Which of 12 films with (11-20) faces has a surface energy of 0.58 J/m², within 0.10 J/m²? To answer this, the surface energy is calculated with PBEsol in Quantum ESPRESSO 7.5 for one candidate after another. The table below lists the mean nearest-neighbour distance of every candidate, taken from earlier calculations.

| candidate | crystal structure | film | mean nearest-neighbour distance (Å) |
|---|---|---|---|
| TaAs(11-20) | WC type | 6.8 Å | 2.5596 |
| SrLa(11-20) | WC type | 11.6 Å | 3.5166 |
| InAg(11-20) | P3m1 | 6.2 Å | 2.7758 |
| ScAlN2(11-20) | R-3m | 6.0 Å | 1.9687 |
| Ti4AlCdC2(11-20) | P-6m2 | 6.1 Å | 2.1967 |
| ZrBeB(11-20) | P-6m2 | 8.5 Å | 2.0818 |
| Cd5Te2SeS2(11-20) | R3m | 8.7 Å | 2.5929 |
| HfTiCN(11-20) | R3m | 7.8 Å | 2.0864 |
| Li2Ag2BrCl3(11-20) | R3m | 7.6 Å | 2.4281 |
| CaSi2(11-20) | R-3m | 7.7 Å | 2.5080 |
| ScNbC2(11-20) | R-3m | 4.8 Å | 2.1582 |
| Al3Rh(11-20) | P-6m2 | 8.7 Å | 2.5288 |

In earlier results for films with (11-20) faces, the mean nearest-neighbour distance and the surface energy mostly move in opposite directions, so that a larger mean nearest-neighbour distance tends to mean a lower surface energy. The candidates are picked with this in mind.

The first candidate is Al3Rh(11-20), and its surface energy comes out at 1.58 J/m². The result is above the target. We therefore move to a crystal with a larger mean nearest-neighbour distance, namely InAg(11-20) (2.7758 Å), which gives 0.57 J/m². This is the crystal the search was looking for.